GaAlSb2 (R3m), volume per atom. Want 28.75 Å³, within 0.03 Å³. Will scan strain along [11-20] under uniaxial stress. PBEsol calculations in VASP 6.6.1. We can compute at -4.5, -3, -1.5 and 0 % and at no other settings.

Started at 0 %. Result: 28.96 Å³. -1.5 % is next, because stretching a crystal usually gives it more volume and the value so far is too high. It gives 28.74 Å³. That is within the tolerance. We stop here.